Among 13 crystals of space group P3m1, which one has a Debye temperature of 265 K, to within 6 K? Each candidate is calculated in turn with EAM, using LAMMPS. Earlier calculations have already provided the volume per atom for all the candidates, which are listed here.

```
candidate    volume per atom (Å³)
Co3NiCu8Ag4                 13.29
Co5Ni2Pt3                   12.45
Ni3CuAg2                    13.61
AlCuPt2                     14.27
AlCoNi                      11.72
FeCo4Ni                     11.16
AlCuAg                      15.36
CoNiPd2                     13.17
Co10NiAg                    11.68
CoNi2Cu                     11.25
Co5CuAg2                    12.92
AlNiCu2                     12.60
Fe3CoNiPt                   11.46
```

To guide the choice, we rely on earlier results for crystals of space group P3m1: where the volume per atom is larger, the Debye temperature is mostly lower.

First, Co10NiAg is calculated, giving a Debye temperature of 376 K. The result is above the target, so we move to a crystal with a larger volume per atom. We choose AlCuPt2 (14.27 Å³), which gives 253 K. A linear estimate from the last two results suggests a volume per atom of about 14.02 Å³. Among those left, Ni3CuAg2 is nearest, with 13.61 Å³. Its result is 264 K. This crystal meets the requirement, so no further candidates need to be checked.